Using PBE in VASP, I looked for the pressure that brings the density of MgZn5Sb4 (P-42m) to 5.589 g/cm³, to within 0.020 g/cm³. I should say that runs are possible at 0, 1.5, 3 and 4.5 GPa and at nothing in between.

At 0 GPa, the first calculation gave 5.261 g/cm³. The value so far is too low. Since pressure raises the density, the next setting belongs on the side that corrects this, so I tried 3 GPa, which gives 5.590 g/cm³. This result is close enough to 5.589 g/cm³, so no further runs are needed. The search took two runs in total. An interpolation between the runs suggests that exactly 5.589 g/cm³ would be reached near 2.99 GPa.